Wanted is the biaxial strain in the (10-10) plane at which the minimum direct gap of MnCO3 (R-3c) comes to 3.712 eV, give or take 0.006 eV. The answer comes from calculations with LDA+U in SIESTA. The structures were not relaxed with the method used here. They were relaxed with r2SCAN first. Results can be obtained at -1.5, -1, -0.5 and 0 % only.

The search begins at 0 %, which gives 3.802 eV.

At the extreme setting of the first run, the value is too high. This leaves settings on one side only. The search moves to -1 %. It gives 3.716 eV. This is within the tolerance. The search ends.